Goal: find the strain along [001] under uniaxial stress that brings the volume per atom of Zn3Ni3Sn2 (Pmm2) to 15.07 Å³ within 0.01 Å³, using PBE calculations in VASP. I can run the calculation at -2, -1, 0, +1 and +2 % and at no other setting.

Starting point: 0 %, with a result of 15.14 Å³.

It is known that stretching a crystal usually gives it more volume. The value I have is too high, so I stepped to -2 % on the appropriate side and obtained 15.07 Å³.

That meets the target within tolerance. I ended the search after two runs.